Goal: find which of 10 crystals that contain vanadium comes to a density of 14.923 g/cm³, within 0.200 g/cm³. I ran PBEsol in GPAW, one candidate after another.

The candidates, with their known mean atomic mass:

```json
[
  {"candidate": "Ta2VN3 (P-6)", "mean atomic mass (u)": 75.8},
  {"candidate": "HfTi2VSi4Ge4 (C222)", "mean atomic mass (u)": 60.7},
  {"candidate": "VIr (P4/mmm)", "mean atomic mass (u)": 121.6},
  {"candidate": "ZrVN2 (P3m1)", "mean atomic mass (u)": 42.5},
  {"candidate": "V3ZnCu3Pd (P4mm)", "mean atomic mass (u)": 64.4},
  {"candidate": "VMoSe4 (Pc)", "mean atomic mass (u)": 77.1},
  {"candidate": "ZrVSiC (R3m)", "mean atomic mass (u)": 45.6},
  {"candidate": "NbV2NiSi4 (Pmm2)", "mean atomic mass (u)": 45.7},
  {"candidate": "TiVSiGe (Cm)", "mean atomic mass (u)": 49.9},
  {"candidate": "V6As5P (P-62m)", "mean atomic mass (u)": 59.3}
]
```

For crystals that contain vanadium, earlier results point to a pattern: a higher mean atomic mass usually comes with a higher density. That is what I went by here.

First candidate: VMoSe4, with 6.501 g/cm³. Too low. I moved to VIr, whose mean atomic mass is higher at 121.6 u, and got 14.957 g/cm³. That is close enough to 14.923 g/cm³, so the search ends with this crystal.